Which pressure gives Ga4TeSe3 (P3m1) a change in volume per atom of -8.22 %, allowing 0.30 %? The answer comes from calculations with PBE+D3(BJ), run in GPAW. Runs can only be done at 1, 2, 3 and 4 GPa. Nothing in between is available.

A first run at 3 GPa gives a value of -7.44 %.

The value is above the target. To find the direction, a second run is made at 2 GPa, giving -5.45 %.

Since the last step led away from the target, we go to the other side, to 4 GPa, and obtain -9.17 %.

Between the neighbouring settings 3 GPa and 4 GPa the result passes -8.22 %, yet neither lands within the tolerance. 3 GPa is nearer, at -7.44 %. By straight-line interpolation, the target would be reached at about 3.5 GPa.